# A search of crystals of space group P3m1 that contain sulfur by effective hole mass

Among 13 crystals of space group P3m1 that contain sulfur, I searched for one with an effective hole mass of 0.335 mₑ, within 0.020 mₑ. The calculations used GLLB-SC in GPAW, one candidate per run. The structures were not relaxed with the method used here. That step was done with PBE.

From earlier calculations we have the band gap for each candidate:

\begin{tabular}{lr}
\hline
candidate & band gap (eV) \\
\hline
CaBe2CS & 2.44 \\
Cd3HgS4 & 1.43 \\
MgHg2SeS2 & 0.83 \\
CdPbS2 & 2.56 \\
Zn3CdS4 & 2.80 \\
Zn2Be2SeS3 & 3.37 \\
Zn5CdS6 & 2.84 \\
Ca3Se2S & 4.13 \\
MgZn2Cd3S6 & 2.78 \\
Cd4SeS3 & 1.74 \\
ZnBeS2 & 4.88 \\
Ge3TeSeS & 0.81 \\
Zn3SeS2 & 2.56 \\
\hline
\end{tabular}

For crystals of space group P3m1 that contain sulfur, earlier results link the two properties. Those with a larger band gap mostly have a larger effective hole mass. I picked candidates on that basis.

The first candidate is CaBe2CS. Its effective hole mass comes out as 0.546 mₑ. Too high, so I picked MgHg2SeS2, whose band gap is smaller at 0.83 eV. Its result is 0.206 mₑ. A straight line through the last two results puts the target at a band gap of about 1.44 eV. Cd3HgS4 comes nearest among those left, at 1.43 eV. It gives 0.341 mₑ. That settles it, after three runs in total.